For MgZnIn4O8 (F-43m), we look for the pressure that gives a density of 6.409 g/cm³, to within 0.020 g/cm³. Each run is a PBE calculation in GPAW. The choice is restricted to 0, 3, 6 and 9 GPa, since these are the only settings at which a run can be made.

At 0 GPa, the starting point, the result is 6.095 g/cm³. So far the value is too low. Physics gives a clear hint here: pressure raises the density. Following that hint, we move to 3 GPa and obtain 6.227 g/cm³. The last two points, joined by a straight line, reach the target at about 7.1 GPa. At 6 GPa, the nearest setting, the result is 6.349 g/cm³. The result has moved towards the target without reaching it, so we go further, to 9 GPa, and find 6.464 g/cm³. The search ends without a match. Of the two neighbouring settings 6 GPa and 9 GPa, whose results enclose 6.409 g/cm³, 9 GPa comes closest with 6.464 g/cm³, though still outside the tolerance. If we draw a straight line between the two results, it meets the target at about 7.6 GPa.